Which of 11 point defects in crystals that contain titanium has a defect formation energy of 15.007 eV, within 0.400 eV? To find out, the defect formation energy is calculated for one candidate at a time with PBEsol in VASP.

The table below lists, for each candidate, the outward shift of the neighbours obtained in earlier calculations.

```
candidate,crystal structure,defect,mean outward shift of neighbours (Å)
HfTi2N3,P-3m1,"N vacancy (next to 6 Ti), cell of 23 atoms",0.08
TiCoCuO4,Imma,"Ti vacancy, cell of 27 atoms",0.15
Zr2HfTiO8,I-4,"Hf-on-Zr antisite (4-fold site), cell of 24 atoms",-0.01
ZrTi3Si8,Amm2,"Ti vacancy (site 1 of 2), cell of 35 atoms",-0.10
TiCrC2,R-3m,"Ti-on-Cr antisite, cell of 28 atoms",0.04
TiCoSb,R3m,"Co-on-Sb antisite, −2% biaxial strain in the (111) plane, cell of 24 atoms",-0.09
TiZn3,Cu3Au type,"Zn vacancy, cell of 31 atoms",-0.01
HfTiRuN3,P3m1,"Ru vacancy, cell of 23 atoms",0.07
HfTi2CN2,P3m1,"Ti vacancy (next to 3 C and 3 N), cell of 23 atoms",0.08
Mg4ZrTiO8,C2/m,"Mg vacancy (6-fold site), cell of 27 atoms",0.20
Ba2SrTi3O9,P4mm,"Ti vacancy (site 1 of 3), cell of 29 atoms",0.10
```

Since earlier results for point defects in crystals that contain titanium show that a larger outward shift of the neighbours mostly goes with a higher defect formation energy, the outward shift of the neighbours of each candidate serves as a guide in choosing which one to try. Taking the Co-on-Sb antisite in TiCoSb first, we obtain 3.999 eV. Being below the target, the result points toward a larger outward shift of the neighbours, so we calculate the Ti vacancy in Ba2SrTi3O9 (0.10 Å) and find 15.155 eV. This is within the tolerance around the target of 15.007 eV, so the crystal sought has been found.